Calculations with PBE+D3(BJ) in the unnamed plane-wave code are used to find the biaxial strain in the (0001) plane at which Se (P3_121) has a band gap of 0.34 eV, within 0.01 eV. The workflow accepts -2.25, -1.5, -0.75 and 0 % as settings and no others.

The search starts at 0 %, where the result is 0.47 eV. With the first run at an end of the range and its value too high, only one direction is left to explore. The workflow continues with −0.75 %: 0.40 eV. A straight line through the last two runs reaches the target at about −1.39 %. The nearest available setting is −1.5 %, which gives 0.34 eV. The result matches the target 0.34 eV within the tolerance, so no further runs are needed.